# A crystal with the wanted change in volume per atom among bismuth-doped crystals

Target: a change in volume per atom of 2.28 %, within 0.20 %, for one of 13 bismuth-doped crystals. Calculations are done one at a time with PBE in VASP. From previous calculations, the distance to the site's neighbours of each candidate is listed below.

<table>
<tr><th>candidate</th><th>crystal structure</th><th>defect</th><th>mean distance to neighbours (Å)</th></tr>
<tr><td>Ge2SiN4</td><td>I-42d</td><td>Bi-doped, cell of 28 atoms</td><td>2.197</td></tr>
<tr><td>Cd2TeSe</td><td>P3m1</td><td>Bi-doped, cell of 36 atoms</td><td>2.882</td></tr>
<tr><td>ZnHgTeS</td><td>R3m</td><td>Bi-doped, cell of 28 atoms</td><td>2.733</td></tr>
<tr><td>MgCdTe2</td><td>P3m1</td><td>Bi-doped, cell of 36 atoms</td><td>2.892</td></tr>
<tr><td>Ag2PdO2</td><td>Immm</td><td>Bi-doped, cell of 35 atoms</td><td>2.379</td></tr>
<tr><td>GeSb4Te4</td><td>P-3m1</td><td>Bi-doped, cell of 36 atoms</td><td>3.165</td></tr>
<tr><td>ZrHfGe2O8</td><td>I-4</td><td>Bi-doped, cell of 24 atoms</td><td>2.124</td></tr>
<tr><td>Mg4Te2SeS</td><td>Pm</td><td>Bi-doped, cell of 32 atoms</td><td>2.885</td></tr>
<tr><td>Si4Ge</td><td>Imma</td><td>Bi-doped, cell of 30 atoms</td><td>2.669</td></tr>
<tr><td>Si</td><td>P6_3/mmc</td><td>Bi-doped, cell of 36 atoms</td><td>2.657</td></tr>
<tr><td>SiC</td><td>I-4m2</td><td>Bi-doped, +0.5% biaxial strain in the (001) plane, cell of 32 atoms</td><td>2.172</td></tr>
<tr><td>PtTeSe</td><td>P3m1</td><td>Bi-doped, cell of 27 atoms</td><td>2.791</td></tr>
<tr><td>PdSe2</td><td>Pa-3</td><td>Bi-doped, cell of 24 atoms</td><td>2.742</td></tr>
</table>

Guide for the choice: in earlier results for bismuth-doped crystals, a larger distance to the site's neighbours mostly comes with a smaller change in volume per atom.

Starting with Bi-doped ZnHgTeS, the change in volume per atom comes out at 0.77 %. To bring the value up, Bi-doped Ag2PdO2 is chosen (distance to the site's neighbours 2.379 Å, smaller). Result: 3.62 %. Drawing a straight line through the two latest points gives a distance to the site's neighbours of roughly 2.545 Å. Bi-doped Si, with 2.657 Å, is nearest and yields 2.08 %. Bi-doped Si meets the target with 2.08 %, after three runs.